Searching crystals that contain bismuth for a given volume per atom

We search 14 crystals that contain bismuth for a volume per atom of 17.5 Å³, within 1.0 Å³. The calculations use PBE in CP2K 2026.2. One candidate is done at a time.

The mean atomic mass of each candidate is already known:

```
candidate          structure  mean atomic mass (u)
Sc2PdPtBi2               R3m                   135
NbBiH2O6                 R-3                    40
CaBi2                   Cmcm                   153
Hg2BiI                   R3m                   184
Sr4Bi3                 I-43d                   140
NaBiSeS                  R3m                    86
ScBi3Se2O4              Amm2                    89
BaCdBiF               P4/nmm                   119
AlGaBi4Sb6                Pm                   139
ScBiO3      cubic perovskite                    60
In2BiP                  P3m1                   117
TaNb2Bi3                  Cm                   166
ZnBiF6                   R-3                    49
Sr2Bi                 I4/mmm                   128
```

Among crystals that contain bismuth, earlier results link the two properties. When the mean atomic mass is higher, the volume per atom is mostly larger. The choice follows this. For Sr4Bi3, the first candidate, the calculation gives 39.0 Å³. Too high. Next comes a crystal with a lower mean atomic mass, ZnBiF6 (49 u). Result: 17.1 Å³. That is close enough to 17.5 Å³. This crystal is the answer.